We have 13 films with (100) faces and want one with a band gap of 2.493 eV, allowing 0.100 eV. Calculations with r2SCAN in VASP 6.6.1 are made for one candidate at a time. The mean nearest-neighbour distance of each candidate is known from earlier calculations and is listed below.

| candidate | crystal structure | film | mean nearest-neighbour distance (Å) |
|---|---|---|---|
| SrAl4(100) | I4/mmm | 11.0 Å | 2.7951 |
| ZnSn2O3(100) | C2/m | 4.4 Å | 2.0145 |
| NaNO2(100) | Imm2 | 8.9 Å | 1.5440 |
| NaAlSi(100) | P4/nmm | 8.2 Å | 2.6893 |
| CsCrCl3(100) | C2/m | 18.6 Å | 2.6360 |
| In5Sb3P2(100) | Imm2 | 8.9 Å | 2.6268 |
| ZrHf5N6(100) | C2/m | 20.3 Å | 2.2143 |
| Mg2Cu2SnSb(100) | Pmn2_1 | 4.3 Å | 2.5721 |
| NaNiO2(100) | C2/m | 5.0 Å | 1.9234 |
| LaScAl2O6(100) | Imm2 | 8.0 Å | 1.9441 |
| SrCu2As2(100) | I4/mmm | 8.3 Å | 2.5268 |
| NiCu2Ag(100) | I-4m2 | 5.5 Å | 2.5452 |
| GeSnO4(100) | I-4m2 | 5.9 Å | 1.8791 |

To choose the next candidate, we use a trend seen in earlier results for films with (100) faces: where the mean nearest-neighbour distance is larger, the band gap is mostly smaller.

1. First we calculate NaNiO2(100) and find 0.324 eV.
2. We fall short of the target, so the next candidate is NaNO2(100), with a smaller mean nearest-neighbour distance of 1.5440 Å. Its result is 2.610 eV.
3. Too high, then, and so the next candidate should have a larger mean nearest-neighbour distance. We take GeSnO4(100) (1.8791 Å) and find 1.764 eV.

The search stops here without finding the crystal. The rule we followed, together with what we have computed, points to a mean nearest-neighbour distance between 1.5440 Å and 1.8791 Å, but no candidate left to try has a value there. Of the crystals examined, NaNO2(100) came nearest, with 2.610 eV.